Search over biaxial strain in the (001) plane for a target volume per atom in GeO2 (rutile)

The question is at which biaxial strain in the (001) plane the volume per atom of GeO2 (rutile) reaches 9.49 Å³, within 0.02 Å³. Calculations with PBE in Quantum ESPRESSO 7.5 answer it. Runs are available only at -3, -2, -1 and 0 %.

The first run, at 0 %, gives 9.76 Å³.

So far the result is too high. Because stretching a crystal usually gives it more volume, the search moved to -2 %. That run gave 9.50 Å³. This value lies close enough to the target of 9.49 Å³. The search is complete.